The shear strain between [1-100] and [11-20] at which the minimum direct gap of Y4Ti3SnO14 (R-3m) equals 5.337 eV, to within 0.009 eV, is found by calculations in GPAW 26.7.0 with GLLB-SC. The crystal structures had been relaxed with r2SCAN beforehand. The calculations are restricted to the settings 0, +1.5, +3 and +4.5 %.

A first calculation at +3 % returns 5.286 eV. This is too low. One run does not show which way to go, so a second run is made at +1.5 %. It gives 5.341 eV. This meets the target 5.337 eV within the tolerance. The search ends, having taken two runs. The interpolated setting for exactly 5.337 eV is about +1.61 %.